### Searching carbon-doped crystals for a chosen substitution energy

Among 13 carbon-doped crystals, we look for one with a substitution energy of 1.613 eV, within 0.100 eV. The substitution energy is calculated with PBEsol using Quantum ESPRESSO, for one candidate after another.

Earlier calculations already give the change in volume per atom of each candidate, as listed in the table below.

```json
[
  {"candidate": "Al2GaN3", "crystal structure": "I4/mmm", "defect": "C-doped, cell of 30 atoms", "change in volume (%)": 0.94},
  {"candidate": "BaSrBrN", "crystal structure": "R3m", "defect": "C-doped, cell of 28 atoms", "change in volume (%)": 1.36},
  {"candidate": "Ti2AlN", "crystal structure": "P6_3/mmc", "defect": "C-doped, cell of 32 atoms", "change in volume (%)": 0.67},
  {"candidate": "AlGaAsN", "crystal structure": "P3m1", "defect": "C-doped, cell of 36 atoms", "change in volume (%)": -0.30},
  {"candidate": "YSc2N3", "crystal structure": "I4/mmm", "defect": "C-doped, cell of 30 atoms", "change in volume (%)": 0.78},
  {"candidate": "Hf3Ge3N8", "crystal structure": "R3", "defect": "C-doped, cell of 28 atoms", "change in volume (%)": 1.46},
  {"candidate": "Ti4NbN5", "crystal structure": "C2/m", "defect": "C-doped, cell of 30 atoms", "change in volume (%)": 0.42},
  {"candidate": "Si2GeN4", "crystal structure": "Cc", "defect": "C-doped, cell of 28 atoms", "change in volume (%)": 1.17},
  {"candidate": "HfNbN2", "crystal structure": "P-6m2", "defect": "C-doped, cell of 36 atoms", "change in volume (%)": 0.32},
  {"candidate": "ZrHf3N4", "crystal structure": "Pm-3m", "defect": "C-doped, cell of 32 atoms", "change in volume (%)": 0.49},
  {"candidate": "Zr4Pd2O", "crystal structure": "Fd-3m", "defect": "C-doped, cell of 28 atoms", "change in volume (%)": 0.45},
  {"candidate": "GaN", "crystal structure": "wurtzite", "defect": "C-doped, −0.75% biaxial strain in the (0001) plane, cell of 36 atoms", "change in volume (%)": 0.54},
  {"candidate": "Ge", "crystal structure": "diamond", "defect": "C-doped, cell of 32 atoms", "change in volume (%)": -3.51}
]
```

Among carbon-doped crystals, earlier results show a general pattern: where the change in volume per atom is larger, the substitution energy is mostly higher as well. This helps guide the search.

1. First we calculate C-doped BaSrBrN and obtain 3.838 eV.
2. Too high. C-doped AlGaAsN, with a smaller change in volume per atom of -0.30 %, comes next. It yields 1.289 eV.
3. A linear estimate from the two most recent results suggests a change in volume per atom of roughly -0.09 %. The closest candidate left is C-doped HfNbN2, at 0.32 %, which yields 1.604 eV.

That is close enough to 1.613 eV, and the search ends with this crystal.